This section determines the strain along [0001] under uniaxial stress at which the density of Cd6HgTe7 (R3m) reaches 5.669 g/cm³, within 0.008 g/cm³. The answer is obtained from PET-OMat-S calculations in UPET 0.3.1. The available runs are restricted to the settings -3, -1.5, 0, +1.5 and +3 %.

Starting at 0 %, the calculation returns 5.752 g/cm³.

The last value was too high. Because stretching a crystal usually lowers its density, the search continued at +1.5 %, where the value is 5.710 g/cm³.

Drawing a straight line through the two most recent results gives about +3.0 % for the target. The run at +3 %, the nearest available setting, gives 5.668 g/cm³.

This meets the target within the tolerance, and the search is concluded.